Sought is a crystal among 13 crystals that contain oxygen whose density is 5.845 g/cm³ (within 0.100 g/cm³). Candidates are calculated one after the other with MACE-MPA-0, using MACE.

The table below gives the known mean atomic mass of every candidate.

| candidate | mean atomic mass (u) |
|---|---|
| ZrTiO4 (C2/m) | 33.85 |
| Sr2MgWO6 (I4/m) | 47.94 |
| HfVO4 (P-42_1m) | 48.90 |
| Bi4TeSO4 (Cmmm) | 105.96 |
| YCu3Au2O6 (C2/m) | 64.12 |
| CaTiO3 (R-3) | 27.19 |
| MnZnO2 (P3m1) | 38.08 |
| MgZn3Sn2O8 (R-3m) | 41.85 |
| CaYAlO4 (I4mm) | 31.42 |
| SrCeO3 (P3m1) | 55.15 |
| ScAlGaBiO6 (R3) | 44.66 |
| TaNbH2O6 (R3) | 37.19 |
| HgSnH2O4 (Pmc2_1) | 48.16 |

Previous calculations on crystals that contain oxygen mostly show a higher density for those with a higher mean atomic mass. The search was guided accordingly.

MnZnO2 is calculated first, and its density comes out as 4.777 g/cm³. The value lies below the target, and a candidate with a higher mean atomic mass is taken: SrCeO3 (55.15 u), which gives 5.827 g/cm³. This crystal matches the target of 5.845 g/cm³ within the tolerance and is taken as the result of the search.